For FeSi (P2_13), we search for the pressure that brings the maximum zone-centre phonon frequency without LO shift to 489.88 cm⁻¹ within 0.80 cm⁻¹. Each run is a PBEsol calculation in VASP. Only the settings 0, 1.5, 3, 4.5 and 6 GPa can be computed, and the search is restricted to these values.

The search begins at 0 GPa, with a result of 481.56 cm⁻¹.

Because the first run already sat at the end of the range and came out too low, every remaining setting lies on one side of it. We therefore continued with 3 GPa and obtained 490.13 cm⁻¹. With this result inside the tolerance, the search is complete. It took two runs in total.